We want to know the strain along [010] under uniaxial stress at which AlGa2As3 (Imm2) has a minimum direct gap of 0.68 eV, to within 0.01 eV. The runs below were done with PBEsol in GPAW 26.7.0. Results can be looked up for the settings 0, +1, +2 and +3 %, but not for any intermediate setting.

At 0 %, the first run gives 0.86 eV.

With the first run at the edge of the range and its value too high, there is just one direction left. We continue with +1 % and obtain 0.80 eV.

The last two runs, joined by a straight line, point to about +3.0 %. The nearest available setting is +3 %. It gives 0.67 eV.

The result lies within the tolerance, and no further runs are needed.